This part of the report searches 11 crystals of space group Pm-3m for one with an electronic permittivity of 6.250, within 0.100, and the electronic permittivity of each candidate is calculated in turn with PBEsol in VASP. The minimum direct gap of each candidate is already known from earlier calculations and is listed in the table below.

| candidate | minimum direct gap (eV) |
|---|---|
| SrCd3F8 | 3.454 |
| Na3ClO | 2.070 |
| Na4Br3Cl | 4.256 |
| Ba3SrTe4 | 1.474 |
| Li8S3O | 2.905 |
| Li4Br3Cl | 5.253 |
| Ca3SbCl3 | 1.648 |
| Ca3AsBr3 | 1.499 |
| SrCa3F8 | 6.987 |
| Mg3PCl3 | 2.319 |
| Sr4Te3Se | 1.641 |

For crystals of space group Pm-3m, earlier results indicate that a larger minimum direct gap usually goes together with a lower electronic permittivity. This helped in deciding which candidate to try.

1. The first calculation was done for Li8S3O, and the result is 3.870.
2. The result is too low, which points to a smaller minimum direct gap. The next candidate is therefore Ba3SrTe4, with a minimum direct gap of 1.474 eV, and it gives 6.276.

As this falls within the allowed deviation from 6.250, this crystal is the one that was sought, and the search stopped here.